The aim was to find the biaxial strain in the (100) plane that brings the mean nearest-neighbour distance of InTe (I4/mcm) to 2.996 Å, within a tolerance of 0.002 Å, on the basis of r2SCANh calculations carried out in the unnamed plane-wave code. Runs can be carried out only at -2.4, -1.6, -0.8 and 0 %, with no intermediate settings.

At 0 %, the initial run returns 3.015 Å.

It is known that stretching a crystal usually moves its atoms apart. As the value reached so far is too high, the search moves to the side this points to, where -0.8 % gives 3.005 Å.

The linear estimate based on the last two runs is about -1.52 %, and the closest setting that can be used, -1.6 %, gives 2.995 Å.

This value is within the tolerance, so the search ends after three runs.